**Screening point defects in crystals that contain arsenic for a target change in volume per atom**

For 12 point defects in crystals that contain arsenic, the change in volume per atom is calculated with r2SCAN in the unnamed plane-wave code, candidate by candidate, until one reaches -0.47 % within 0.10 %.

Earlier calculations give the distance to the site's neighbours of each candidate, listed below.

```
candidate,crystal structure,defect,mean distance to neighbours (Å)
Al2SbAs,Cm,16.7% Ge,2.675
Ga2In2As3P,R3m,"Hg-doped, cell of 32 atoms",2.579
Ga4In3As2P5,Cm,"Se-doped, cell of 28 atoms",2.606
AlGa2As2P,P3m1,"Te-doped, cell of 24 atoms",2.668
ZnCdSi2As4,I-4,"Tl-doped, cell of 40 atoms",2.716
LuAsO4,I4_1/amd,"Mo-doped, cell of 48 atoms",1.821
In7As4P3,R3,"Se-doped, cell of 28 atoms",2.749
GaInBiAs,R3m,"Pb-doped, cell of 28 atoms",2.881
Al2Ga2AsP3,Cm,"Si-doped, cell of 32 atoms",2.395
Y4As3F3,P2/m,8.33% O,1.988
Ga3AsP2,Cm,"S-doped, cell of 36 atoms",2.454
AlGa5As3P3,Pm,"Bi-doped, cell of 24 atoms",2.609
```

In point defects in crystals that contain arsenic, the change in volume per atom is mostly larger when the distance to the site's neighbours is larger, as earlier results show. The search uses this trend to pick candidates.

The first run, for Pb-doped GaInBiAs, yields a change in volume per atom of 1.70 %. Since the value is above the target, a crystal with a smaller distance to the site's neighbours is chosen next. This is Si-doped Al2Ga2AsP3, at 2.395 Å, and it gives -0.04 %. The result lies above the target. Next is Y4As3F3 with 8.33% O, whose distance to the site's neighbours of 1.988 Å is smaller, and the calculation gives -0.41 %. The result is close enough to the target, and the search stops at this crystal.